The question here is which pressure brings the density of HgTe4S (Pmmn) to 7.242 g/cm³, within 0.080 g/cm³. I ran r2SCAN in the unnamed plane-wave code to find it. The available runs cover 0, 1.5, 3 and 6 GPa and nothing in between.

At 0 GPa the result is 6.217 g/cm³. With the value too low, I used what is known from physics: pressure raises the density. That pointed me to 3 GPa, and the run gave 7.445 g/cm³. The runs at 0 GPa and 3 GPa bracket the target. Next is 1.5 GPa, between the two: 7.229 g/cm³. This result meets the target within the tolerance, and three runs were enough. Between the runs, the interpolated setting for exactly 7.242 g/cm³ is about 1.59 GPa.